# Searching crystals with the wurtzite structure for a chosen minimum direct gap

Among 8 crystals with the wurtzite structure, one with a minimum direct gap of 3.187 eV within 0.100 eV is the goal. We compute the minimum direct gap candidate by candidate with HSE06@PBE in GPAW. A prior relaxation with r2SCAN supplies the crystal structures for these calculations. For every candidate, the mean atomic mass is available beforehand and appears in the table below.

```
candidate  mean atomic mass (u)
SiC                       20.05
GaN                       41.87
LiI                       66.92
CdTe                     120.00
ZnO                       40.69
GaP                       50.35
BN                        12.41
AlN                       20.49
```

The choice follows a trend from earlier results for crystals with the wurtzite structure: those with a higher mean atomic mass mostly have a smaller minimum direct gap. The search starts with SiC, whose minimum direct gap comes out at 5.081 eV. That is too high, so the next candidate has a higher mean atomic mass: GaN, at 41.87 u. It gives 3.210 eV. This matches the target of 3.187 eV, and the search stops after two runs.